**Finding the biaxial strain in the (0001) plane at which MgZnO2 (P3m1) reaches a set in-plane stress**

Using PBEsol in Quantum ESPRESSO, I search for the biaxial strain in the (0001) plane that gives MgZnO2 (P3m1) an in-plane stress of 2.610 GPa, with a tolerance of 0.300 GPa. Calculations can be run at -2, -1, +1 and +2 %, but not at values in between or beyond these.

The run at +1 % comes first and gives 1.876 GPa.

So far the result has been too low. More stretching needs more tensile stress, which is why I chose +2 % for the next run. The result was 3.401 GPa.

No setting meets the target. Settings +1 % and +2 % are neighbours, and 2.610 GPa falls between their results, yet both miss by more than the tolerance. I report +1 % as the closest, at 1.876 GPa, and note that linear interpolation puts the target near +1.5 %.